The density of ZrHf3CN3 (Pm) as a function of strain along [100] under uniaxial stress

Our task is to find the strain along [100] under uniaxial stress that brings the density of ZrHf3CN3 (Pm) to 11.988 g/cm³, within 0.010 g/cm³. Each trial is a calculation with PET-OMAD-S, run in UPET 0.3.1. The choice is restricted. Runs are possible at 0, +0.8, +1.6 and +2.4 %, and not at values in between.

A first calculation at 0 % gives 12.089 g/cm³.

Here the result is too high. Since stretching a crystal usually lowers its density, we can tell where to look rather than guess. The next run uses +1.6 %, and it yields 11.961 g/cm³.

Since the target falls between the values at 0 % and +1.6 %, we try +0.8 %, a setting in between. The result is 12.025 g/cm³.

The settings +0.8 % and +1.6 % are neighbours, and the target of 11.988 g/cm³ lies between their results. Neither result is within the tolerance, though. The closest is +1.6 %, with 11.961 g/cm³. A straight line between the two results reaches the target at about +1.26 %.

For reference, all of these runs are collected in the table that follows. They appear in the order in which they were carried out.

| strain (%) | density (g/cm³) |
|---|---|
| 0 | 12.089 |
| 1.6 | 11.961 |
| 0.8 | 12.025 |